For KHF2 (I4/mcm), the aim is a density of 2.63 g/cm³, within 0.01 g/cm³. The biaxial strain in the (110) plane is varied, and each setting is calculated with LDA in VASP 6.6.1. No settings other than -2.4, -1.2, 0, +1.2 and +2.4 % can be run.

Starting at +2.4 %, the calculation returns 2.59 g/cm³. Because stretching a crystal usually lowers its density, the search can respond to a value that is too low in a definite way. It continues with +1.2 %. That run gives 2.63 g/cm³. With this value the target is reached within the tolerance. The search is complete.